### Finding a target lattice parameter c for KScSn2O6 (Amm2) by varying the pressure

We want to find the pressure at which KScSn2O6 (Amm2) has a lattice parameter c of 5.78 Å, allowing 0.01 Å either way. Each run is a calculation with PBEsol in VASP 6.6.1. Runs are available at 0, 4, 8 and 16 GPa and at no other settings.

To begin, we try 0 GPa. The result is 5.86 Å. It helps to recall that pressure usually shortens the lattice parameters. With the value too high, this points us toward 8 GPa, which gives 5.72 Å. A straight line through the last two runs reaches the target at about 4.6 GPa. The nearest available setting is 4 GPa, which gives 5.78 Å. At 4 GPa we get 5.78 Å, which meets the target. The search needed three runs.